At what biaxial strain in the (001) plane does the mean nearest-neighbour distance of C (diamond) come to 1.533 Å, within 0.001 Å? This is settled by calculations with r2SCAN+D3(BJ) in VASP. Calculations are available only at -2.25, -1.5, -0.75 and 0 %.

The first run, at 0 %, gives 1.540 Å.

It is known that stretching a crystal usually moves its atoms apart. As the current value is too high, the next run uses −0.75 % and gives 1.533 Å. The search ends at −0.75 %, whose value of 1.533 Å meets the target, after two runs.